**Selecting by elastic constant C11 from a set of crystals with the fcc structure**

Problem: among 9 crystals with the fcc structure, find one with an elastic constant C11 within 20.00 GPa of 119.07 GPa. Method: PET-OMAD-S, in UPET, calculating one candidate after another.

Before the search, we gather the volume per atom of each candidate from earlier calculations into a table.

| candidate | volume per atom (Å³) |
|---|---|
| Tc | 14.08 |
| Pt | 15.00 |
| Sc | 23.56 |
| Li | 20.22 |
| Ru | 13.37 |
| Fe | 9.86 |
| Hf | 21.64 |
| Al | 16.18 |
| Ca | 40.50 |

Among crystals with the fcc structure, a larger volume per atom mostly goes with a lower elastic constant C11, according to earlier results. This helps us choose the next candidate.

We start with Fe. The calculation gives 493.42 GPa. The result is above the target. The next candidate should have a larger volume per atom, so we take Sc (23.56 Å³) and obtain 72.29 GPa. Drawing a straight line through the last two points, we expect the target near a volume per atom of 22.04 Å³. The closest remaining candidate is Hf, at 21.64 Å³, which yields 124.71 GPa. This is the crystal we were looking for, so the search ends after three runs.